Biaxial strain in the (111) plane as a means of setting the density of MgSe (rock salt)

Using MACE at the MACE-MPA-0 level, we search for the biaxial strain in the (111) plane at which the density of MgSe (rock salt) equals 4.01 g/cm³ within 0.01 g/cm³. In the present work, only the settings -1.2, 0, +1.2 and +2.4 % were accessible to calculation.

At 0 %, the first result is 4.12 g/cm³. The current value is too high. As stretching a crystal usually lowers its density, the appropriate next setting is +2.4 %, for which the calculation returned 3.98 g/cm³. With the target enclosed by the results at 0 % and +2.4 %, we proceed to +1.2 %, which lies between them, and obtain 4.05 g/cm³. The search concludes without a suitable setting. Between the neighbouring settings +1.2 % and +2.4 % the result passes through the target of 4.01 g/cm³, yet neither value is within the tolerance. Of the two, +2.4 % comes closest, with 3.98 g/cm³, and a linear estimate places the target at roughly +1.9 %.